To find which of 13 crystals that contain oxygen reaches a density of 5.7 g/cm³ to within 0.2 g/cm³, candidates were calculated in turn using MACE-MPA-0 as implemented in MACE 0.3.16. Each candidate's mean atomic mass, which is known in advance, appears in the following table.

```
candidate           mean atomic mass (u)
Na3BiO4 (P2/c)                     42.74
NbAlO4 (Pbcn)                      30.65
KTiO3 (P4mm)                       26.99
Hf3SnO8 (Immm)                     65.18
Ba4SrO5 (I4/m)                     71.69
YBiO3 (P-3m1)                      69.18
CsRbNa4B2O6 (Pmm2)                 30.57
HfGe2SnO8 (Cm)                     47.54
Sc2TaNbO8 (P2)                     40.98
Zr3HfO8 (R-3m)                     48.35
La4CuPtO8 (Cmmm)                   67.30
Ru2CO (P-6m2)                      57.54
LuIn2BiO6 (P-3m1)                  70.96
```

In earlier results for crystals that contain oxygen, the mean atomic mass and the density mostly rise together, and this relation guided which candidate came next. The initial candidate, LuIn2BiO6, has a calculated density of 8.0 g/cm³. The value being too high, the search turns to Zr3HfO8, which has a lower mean atomic mass (48.35 u). Its calculated value is 7.1 g/cm³. Since the value exceeds the target, the next candidate is Sc2TaNbO8, whose mean atomic mass is lower at 40.98 u. Its result is 5.7 g/cm³. This crystal is therefore the one that was sought, and the search ended there.